### Looking through crystals of space group Pm-3n for the right Debye temperature

The task is to pick out, from 11 crystals of space group Pm-3n, one with a Debye temperature of 297.0 K within 9.0 K. The candidates are calculated singly with PET-OMAD-S in UPET. For each candidate, the mean nearest-neighbour distance is known from calculations done before. The values are:

```
candidate,mean nearest-neighbour distance (Å)
V3Pt,2.446
Ta3Pt,2.641
V3Si,2.390
GaMo3,2.528
Nb3Ir,2.633
Zr3Sn,2.862
Nb3Rh,2.631
AlW3,2.551
V3Ge,2.421
Mo3Si,2.502
V3Sb,2.507
```

We lean on earlier results for crystals of space group Pm-3n, in which a larger mean nearest-neighbour distance mostly goes together with a lower Debye temperature. We began with AlW3, whose Debye temperature comes out at 382.4 K. That is too high, so we moved to a crystal with a larger mean nearest-neighbour distance: Nb3Ir, at 2.633 Å. It gives 352.0 K. The value is too high, so we went for Ta3Pt, which has a larger mean nearest-neighbour distance of 2.641 Å. It gives 302.4 K. So this is the crystal we were looking for, and the search ends after three runs.